At which strain along [001] under uniaxial stress does the maximum atomic spin moment of BaYMn2O5 (P4/mmm) reach 3.32 μB, within 0.02 μB? BLYP calculations in SIESTA answer this. All structures were relaxed with PBEsol before these calculations. Only -2.4, -1.2, 0, +1.2 and +2.4 % are available as settings for the runs.

The first run, at 0 %, gives 3.52 μB. This exceeds the target, and one point cannot tell the direction. A second run at −2.4 % gives 3.32 μB. We accept this result, since it falls within the tolerance around the target 3.32 μB. The search ends after two runs.